# Electron affinity as a selection criterion for sheets that contain tin

The task is to find, among 9 sheets that contain tin, one with an electron affinity of 3.410 eV ± 0.060 eV. The candidates are calculated one after another with HSE06 in VASP 6.6.1. Before these calculations, the structures had been relaxed with a different method, rev-vdW-DF2.

The band gap of each candidate is known from earlier calculations and is listed below.

| candidate | form | band gap (eV) |
|---|---|---|
| GeSnS3 | single layer | 2.6 |
| PbSnS2 | 2 layers | 1.6 |
| SnO | 2 layers | 2.9 |
| SnSb2Te4 | single layer | 0.8 |
| Sn2TeSe | single layer | 0.7 |
| SnSe | 2 layers | 1.3 |
| Sn2AsBr | single layer | 1.0 |
| Ge3SnSe4 | 2 layers | 1.3 |
| HfSnS4 | single layer | 1.1 |

For sheets that contain tin, earlier results suggest that a larger band gap usually comes with a smaller electron affinity, so the choice follows that trend.

The search begins with Sn2TeSe, and the result is 3.478 eV. This is too high, so a crystal with a larger band gap is taken next: SnSb2Te4, with 0.8 eV. It gives 4.226 eV. The rule of thumb fails for SnSb2Te4, whose result moved away from the target. The band gap is a guide, not a complete description, and further candidates are needed. Since the value exceeds the target, we turn to a crystal with a larger band gap, SnSe (1.3 eV). Its result is 3.372 eV. This matches the target of 3.410 eV within the tolerance. The crystal sought has been found.